At which thickness of a film with (0001) faces does the mean nearest-neighbour distance of La (P6_3/mmc) come to 3.5394 Å, to within 0.0020 Å? Calculations with PBEsol in VASP are used to answer this. Calculations are available only at the following settings: 5.9, 8.8, 14.7 and 20.5 Å.

The search begins at 20.5 Å, where the result is 3.5436 Å. At the extreme setting used first, the value was too high. This leaves only the settings on one side to be tried. The run at 8.8 Å gives 3.5250 Å. Between 8.8 Å and 20.5 Å the value passes through the target, so a run at 14.7 Å is made in that interval. It returns 3.5383 Å. With this result inside the tolerance, the search is complete after three runs.